**Screening crystals that contain zinc for a target elastic constant C33**

This entry searches 10 crystals that contain zinc for an elastic constant C33 of 117 GPa within 6 GPa, calculating one candidate at a time by PBE+D3 in CP2K.

The volume per atom of each candidate is known from earlier calculations and is listed below.

```
candidate          volume per atom (Å³)
ZnSiN2 (R3m)                     10.648
ZnCdSe2 (P3m1)                   25.815
ZnCdTe2 (P3m1)                   31.985
ZnO (wurtzite)                   12.313
ZnSnBr6 (R3)                     29.928
CdZnS2 (P3m1)                    22.459
Sr2Zn4InTl (R-3m)                23.282
ZnSnN2 (P-4m2)                   13.950
ZnHg2Te3 (I-4m2)                 33.221
ZnIn2S4 (I-4)                    23.779
```

In earlier results for crystals that contain zinc, crystals with a larger volume per atom mostly had a lower elastic constant C33. I rely on this when picking the next candidate.

A first calculation, for ZnSnBr6, gives an elastic constant C33 of 27 GPa. The value falls short of the target. Next comes CdZnS2, with a smaller volume per atom of 22.459 Å³, and it gives 121 GPa. This crystal fits 117 GPa, and it ends the search after two runs.